The task is to find the share of N replaced by Si that brings the lattice parameter a of GaIn3N4 (Pm) to 5.53 Å within 0.02 Å. I use LDA in VASP for each run. The settings available to me are 0, 6.25, 12.5 and 25 %, and nothing in between.

My first calculation is at 12.5 %, and the result is 5.76 Å. Too high. I need a second run to see which way to move, and at 25 % I obtain 5.92 Å. That moved away from the target. I turn back and run at 6.25 %, which gives 5.64 Å. Still not far enough. I move on to 0 % and obtain 5.54 Å. The result lies within the tolerance, and I end the search.